Sought: the strain along [100] under uniaxial stress at which the band gap of Mg3ZnO4 (Pmmm) reaches 3.222 eV, within 0.008 eV. This is answered by calculations with PW91 in FLEUR. A separate PBEsol relaxation preceded these calculations. No settings other than -3, -2, -1 and 0 % are available for runs.

At 0 %, the first result is 3.054 eV. The result from the first run, made at one end of the settings, is too low. The search is thus confined to one side, and -2 % follows. The value obtained is 3.165 eV. A linear estimate from the last two runs puts the target near -3.0 %. The closest setting available is -3 %, which gives 3.217 eV. This is close enough to the target. The search was completed in three runs.